The question is which of 10 crystals of space group P3m1 reaches a maximum zone-centre phonon frequency without LO shift of 617 cm⁻¹, with a tolerance of 20 cm⁻¹. MACE-MPA-0 calculations in MACE test one candidate at a time. The following values of mean nearest-neighbour distance for the candidates come from earlier calculations.

| candidate | mean nearest-neighbour distance (Å) |
|---|---|
| Si7C5 | 1.86 |
| Ge11Sn | 2.49 |
| Ti2TaWN4 | 2.16 |
| Mg4SiSnO8 | 1.88 |
| Al2CoCu | 2.51 |
| MnFeCo9Pt | 2.51 |
| Hg5PbTe5Se | 2.87 |
| V7GeSnC7 | 2.00 |
| HfWMo2N4 | 2.20 |
| YGa7P8 | 2.41 |

For crystals of space group P3m1, earlier results show that the maximum zone-centre phonon frequency without LO shift is mostly lower when the mean nearest-neighbour distance is larger, so the next candidate is chosen with that in mind.

The first calculation, for Al2CoCu, gives 334 cm⁻¹. That is too low, so a crystal with a smaller mean nearest-neighbour distance comes next: HfWMo2N4, with 2.20 Å. It gives 565 cm⁻¹. The last two results, joined by a straight line, suggest a mean nearest-neighbour distance of about 2.13 Å. Among the remaining crystals, Ti2TaWN4 at 2.16 Å is closest. It gives 521 cm⁻¹. Contrary to the rule of thumb, Ti2TaWN4 lands further from the target. Mean nearest-neighbour distance alone does not decide the outcome, and the search continues. Since the value is too low, V7GeSnC7 follows, with its smaller mean nearest-neighbour distance of 2.00 Å. The result is 625 cm⁻¹. This crystal meets the target within the tolerance, which ends the search.